The aim here is to find the strain along [001] under uniaxial stress at which ZnGeAs2 (I-42d) has a volume per atom of 22.610 Å³ to within 0.006 Å³. We address this with PBE+D3(BJ) in GPAW 26.7.0. Runs are available at 0, +0.5, +1 and +1.5 % and at no other settings.

Beginning at 0 %, we find 22.568 Å³. The value so far is too low. Since stretching a crystal usually gives it more volume, the next run moved to +1 %, which gave 22.647 Å³. From a straight line through the last pair of results, the target should be reached near +0.53 %. The nearest setting available to us is +0.5 %, and it yields 22.607 Å³. The result falls within the tolerance, so this setting is the one we keep.

The table below lists all of the runs described above, in the order in which they were carried out.

```
strain (%)  volume per atom (Å³)
0                         22.568
1                         22.647
0.5                       22.607
```